## Locating a crystal with a given maximum zone-centre phonon frequency without LO shift among crystals of space group Fm-3m that contain palladium

For 11 crystals of space group Fm-3m that contain palladium, a maximum zone-centre phonon frequency without LO shift of 147.3 cm⁻¹ is sought, within 10.0 cm⁻¹. One candidate at a time is calculated, using PET-OMat-S in UPET. The volume per atom of each candidate is known from earlier calculations. The values are listed below.

| candidate | volume per atom (Å³) |
|---|---|
| AlPd7 | 15.1 |
| Fe3Pd | 12.9 |
| Ni3Pd | 12.1 |
| Au7Pd | 17.6 |
| MnFePd6 | 14.9 |
| Sr2PdWO6 | 13.7 |
| MnPd6O8 | 12.1 |
| Pd7Sb | 15.9 |
| Pd7W | 15.2 |
| Cu7Pd | 12.3 |
| InPd6Sn | 16.5 |

The choice is guided by earlier results for crystals of space group Fm-3m that contain palladium. In these, a larger volume per atom mostly went with a lower maximum zone-centre phonon frequency without LO shift.

1. The search begins with AlPd7. It gives 231.3 cm⁻¹.
2. This is too high. So a crystal with a larger volume per atom is taken next: Pd7Sb, with 15.9 Å³. It gives 210.8 cm⁻¹.
3. Too high a value is found. Next comes InPd6Sn, whose volume per atom is larger, at 16.5 Å³. The result is 196.9 cm⁻¹.
4. The result is too high. A larger volume per atom is therefore sought. Au7Pd is chosen (17.6 Å³), and it gives 151.4 cm⁻¹.

This crystal is accordingly the one looked for, and no further crystals are examined.